### Setting the minimum direct gap of ScInSi2O7 (C2) through the strain along [010] under uniaxial stress

The task was to find, by calculation with PBE in VASP 6.6.1, the strain along [010] under uniaxial stress at which ScInSi2O7 (C2) has a minimum direct gap of 3.434 eV within 0.007 eV. Keep in mind that we can run it at 0, +1, +2 and +3 %, and at no other setting.

Starting at 0 %, the result was 3.477 eV. Next comes +2 %, with a result of 3.384 eV. The reason for this choice is that the first run, at an end of the available settings, gave a value that was too high, which leaves only one side open. The linear estimate from the two latest runs is about +0.9 %. At +1 %, the nearest setting available, the result was 3.433 eV. That meets the target within the tolerance, so there was no need to go further. In all, the search used three runs.